This entry searches 11 crystals of space group Pmm2 for a minimum optical phonon frequency of 65.2 cm⁻¹, allowing a deviation of 3.0 cm⁻¹. Each candidate is calculated separately with PET-OMat-S in UPET.

Earlier calculations provide the bulk modulus for every candidate. These values are given in the following table.

```
candidate    bulk modulus (GPa)
Fe2Ni5Pt                  147.7
GaInSbN                    60.5
ZrTiH2                    113.2
Fe2CoCu3Pt2               170.8
Fe2Ni3Pt3                 144.3
In3Ni2Cu2Sn                83.5
Cu3Ag3GeSn                 89.2
In2B2SbAs2P                72.0
MnFe2CoNi8                170.1
AlNi2Cu                   161.2
FeAg3                      97.4
```

For crystals of space group Pmm2, previous results indicate that the minimum optical phonon frequency is mostly higher where the bulk modulus is higher. The choice of the next candidate is based on this trend.

The first calculation concerns MnFe2CoNi8, and the result is 111.2 cm⁻¹. Since the value is too high, ZrTiH2 is calculated next, its bulk modulus (113.2 GPa) being lower. The result is 62.4 cm⁻¹. This crystal therefore meets the requirement, and the search ends.